Which of 10 crystals that contain tantalum has a formation energy of -2.38 eV/atom, within 0.10 eV/atom? The formation energy is calculated for one candidate at a time with PBE in SIESTA 5.4.2. Known values of mean atomic mass for the candidates are as follows.

| candidate | structure | mean atomic mass (u) |
|---|---|---|
| TaNbW2 | C2/m | 160.4 |
| TaGe2 | Pnma | 108.7 |
| TaAlO4 | P-1 | 45.3 |
| HfTa2PbSe8 | Cm | 114.9 |
| TaCd2BiO6 | R-3 | 71.1 |
| TiTaSiC | R3m | 67.2 |
| Ba2HfTaO6 | P4/mmm | 73.0 |
| Ta2Cd2O7 | Fd-3m | 63.5 |
| ZrTaC2 | P4/mmm | 74.0 |
| TaV | P-3m1 | 115.9 |

The choice is guided by earlier results for crystals that contain tantalum, in which the formation energy is mostly higher where the mean atomic mass is higher.

Starting with TaV, the result is 0.35 eV/atom.

To lower the result, TaAlO4, with a lower mean atomic mass of 45.3 u, is calculated next: -2.95 eV/atom.

From the last two results, a linear estimate gives a mean atomic mass of about 57.5 u. The closest candidate left is Ta2Cd2O7 (63.5 u), which gives -2.33 eV/atom.

This crystal meets the criterion, and the search concludes after three runs.